This search goes through 13 crystals with the wurtzite structure to find one whose band gap is 1.8 eV, within 0.3 eV. Candidates are run one at a time with G0W0@PBEsol in VASP 6.6.1. We did not relax the structures with the same method: that step was done with PBE. To guide the choice, here is the mean atomic mass of every candidate, known before the search.

```
candidate  mean atomic mass (u)
BeS                          21
SnC                          65
ZnS                          49
BeTe                         68
LiCl                         21
GaP                          50
BeO                          13
MgTe                         76
BN                           12
SiGe                         50
BeSe                         44
ZnO                          41
InP                          73
```

Earlier results for crystals with the wurtzite structure show that those with a higher mean atomic mass mostly have a smaller band gap. This guides which candidate to try next.

Our first calculation, for SnC, gives a band gap of 1.3 eV. Since the value is too low, we pick GaP, whose mean atomic mass is lower at 50 u. The calculation gives 2.0 eV. This is the crystal the search was looking for.